Choice of a crystal among crystals that contain gallium by effective electron mass

An effective electron mass of 0.163 mₑ, within 0.010 mₑ, is the target for a search among 12 crystals that contain gallium. The calculations use PBE+D3(BJ) in CP2K 2026.2, one candidate after another. The geometries used here had been relaxed with PBEsol. Earlier calculations give the minimum direct gap of each candidate:

| candidate | structure | minimum direct gap (eV) |
|---|---|---|
| Ga5InN6 | Cm | 1.3 |
| GaBSO2 | Ima2 | 2.2 |
| Al3GaO6 | Cm | 4.1 |
| Al2Ga3InAs6 | P31m | 0.5 |
| Ga5As2P3 | Cm | 1.2 |
| GaIn3O6 | R32 | 1.5 |
| Al2GaInO6 | Cm | 3.0 |
| Ga5As3P2 | R3m | 0.9 |
| GaBTeO2 | Cc | 1.2 |
| Al4Ga2Sb3As3 | Cm | 0.4 |
| Al2Ga3InN6 | Cm | 1.8 |
| Ga3InO6 | Cm | 1.8 |

Among crystals that contain gallium, a larger minimum direct gap has mostly gone with a larger effective electron mass in earlier results, and the search uses this as a guide.

The calculation for Ga5InN6 comes first and yields 0.138 mₑ. The result is too low. A crystal with a larger minimum direct gap follows, GaIn3O6 at 1.5 eV, and gives 0.165 mₑ. This crystal meets the target of 0.163 mₑ within the tolerance and is the one that was looked for.